## Finding the strain along [010] under uniaxial stress that gives Si2GeN4 (Cc) a chosen band gap

For Si2GeN4 (Cc), we look for the strain along [010] under uniaxial stress at which the band gap comes to 3.168 eV, within 0.007 eV. Each run is a calculation with PBE in VASP. Calculations are available only at the following settings: -0.5, 0, +0.5 and +1 %.

We start at 0 % and obtain 3.219 eV. This is too high, and a single run does not show which way to go. So a second run is made at +1 %. It gives 3.112 eV. Taking the last two runs and joining them with a straight line, we expect the target at roughly +0.48 %. The closest available setting, +0.5 %, gives 3.169 eV. The result lies within the tolerance, so no further runs are needed.

The following table gathers every run from this section, in the order in which it was performed.

| strain (%) | band gap (eV) |
|---|---|
| 0 | 3.219 |
| 1 | 3.112 |
| 0.5 | 3.169 |